Finding the biaxial strain in the (0001) plane that gives La2SO2 (P-3m1) a chosen minimum direct gap

The question is what biaxial strain in the (0001) plane brings the minimum direct gap of La2SO2 (P-3m1) to 3.152 eV, give or take 0.006 eV. It is settled by PBEsol calculations in Quantum ESPRESSO. Relaxation of the structures was done first, with PBE. No setting other than -0.75, 0, +0.75 and +1.5 % can be run.

The search begins at +0.75 %, which gives 3.114 eV. This falls short, but a single run gives no direction. A second run, at -0.75 %, gives 3.039 eV.

A straight line through the two latest points meets the target at roughly +1.51 %. Next is +1.5 %, the nearest available, giving 3.150 eV. This is close enough, and the search ends.